Finding the biaxial strain in the (0001) plane at which SnS2 (CdI2 type) reaches a target in-plane stress

Which biaxial strain in the (0001) plane gives SnS2 (CdI2 type) an in-plane stress of -1.0 GPa, allowing 0.2 GPa? The answer comes from calculations with PBE+D3, run in SIESTA. Runs can only be done at -1.6, -0.8, +0.8 and +1.6 %. Nothing in between is available.

The first run, at +0.8 %, gives 1.0 GPa.

The value so far is too high. Since more stretching needs more tensile stress, the next run moves to -0.8 %, which gives -1.1 GPa.

That is close enough to the target of -1.0 GPa, so the search stops here after two runs.